Which of 10 crystals that contain titanium has a shear modulus of 139.8 GPa within 5.0 GPa? The shear modulus is calculated with PET-MAD-S 1.6+D3(BJ) in UPET, one candidate at a time. The table lists the formation energy of each candidate from previous calculations.

| candidate | structure | formation energy (eV/atom) |
|---|---|---|
| ZrTiPt2Si2 | Pmn2_1 | -1.1727 |
| HfTiBr5Cl3 | P1 | -1.8098 |
| TiPbCl6 | R3 | -1.7042 |
| Zr2TiSnN4Cl4 | Fmm2 | -1.6003 |
| HfTi2Si3C6 | Cm | -0.2033 |
| TiAsCl | P3m1 | -1.1257 |
| TiSi4GeN8 | F-43m | -1.0819 |
| Ti2Br3Cl5 | P1 | -1.7593 |
| CsRbTiF6 | P3m1 | -3.5870 |
| TiSi4C5 | R3m | -0.3028 |

Among crystals that contain titanium, a higher formation energy has mostly gone with a higher shear modulus in earlier results. The choice is guided by this. The search begins with ZrTiPt2Si2, with a shear modulus of 89.2 GPa. This is too low, so a crystal with a higher formation energy follows: TiSi4C5 (-0.3028 eV/atom), which gives 136.8 GPa. The search therefore ends here, with this crystal as the one sought.